We want the biaxial strain in the (001) plane at which the volume per atom of Ba2TiSnO6 (P4/mmm) comes to 13.579 Å³, give or take 0.020 Å³, and we are finding it with rigid-ion Morse in LAMMPS. Only -1, 0, +1 and +2 % are open to us as settings for the runs.

Starting from 0 %, we get 13.441 Å³.

Our current value is too low, and stretching a crystal usually gives it more volume. That tells us which side to search, so the next setting was +2 %, giving 13.751 Å³.

The linear estimate from the two most recent runs is about +0.9 %, so we went to the nearest available setting, +1 %. That gives 13.593 Å³.

With that inside the tolerance, we can stop. The search used three runs altogether.